Using PBEsol in Quantum ESPRESSO, we searched for the biaxial strain in the (100) plane at which ZrS (P4/nmm) has a density of 5.929 g/cm³, within 0.008 g/cm³. Only -1, 0, +1 and +2 % are available as settings for the runs.

The run at -1 % gives 5.991 g/cm³. It is known that stretching a crystal usually lowers its density. The result so far was too high, so the next setting was 0 %. This gave 5.927 g/cm³. This meets the target within the tolerance. The search required two runs. By interpolation, the value would be exactly 5.929 g/cm³ at about -0.03 %.